We search for the biaxial strain in the (001) plane at which the strain normal to the plane of MnAg2SnS4 (I-42m) equals -3.191 % within 0.300 %, using MACE-MPA-0 in MACE. Runs can only be done at -2, -1, +1 and +2 %. Nothing in between is available.

We start at -2 % and obtain 2.976 %. So far the result is too high. It is known that a crystal that is stretched in a plane usually gets thinner across it. This points to +1 % as the next setting, and it gives -1.633 %.

A straight line through the two latest runs crosses the target at about +2.0 %. The run at +2 %, nearest to this, gives -3.294 %. That is close enough to the target of -3.191 %, so the search stops here after three runs.